My question here is simple: what share of Tl replaced by Mg brings the Grüneisen parameter of YTl (CsCl type) to 1.9, give or take 0.1? To find out, I ran PBEsol calculations in Quantum ESPRESSO 7.5. I could only run the calculations at 0, 33.3, 66.7 and 100 %, so the answer has to come from those settings.

My first run, at 66.7 %, gives 1.4. The result is too low, and I do not yet know which way to turn. At 33.3 %, I get 1.6.

Right direction, not far enough. The next run, at 0 %, gives 1.9. This falls within the tolerance, and I stopped there.